Finding the pressure that gives Si3Ge2PbC2 (P3m1) a chosen mean nearest-neighbour distance

Our goal: tune the pressure until the mean nearest-neighbour distance of Si3Ge2PbC2 (P3m1) comes to 2.1146 Å, to within 0.0020 Å. Each run is an LDA calculation done in CP2K 2026.2. The settings we can run are 0, 2, 4 and 6 GPa, and those are the only ones available to us.

The first run is at 0 GPa, and it gives 2.1267 Å. Here the physics tells us where to go: pressure usually brings the atoms closer together. Our value is too high, so we step to 2 GPa and get 2.1185 Å. Closer, but not there yet. Going further, to 6 GPa, gives 2.1020 Å. The runs at 2 GPa and 6 GPa bracket the target. At 4 GPa, between them, we get 2.1102 Å. No setting hits the target here. The neighbours 2 GPa and 4 GPa bracket 2.1146 Å, yet both miss by more than the tolerance. The nearest result comes from 2 GPa, at 2.1185 Å, and a straight line between the two puts the crossing near 2.9 GPa.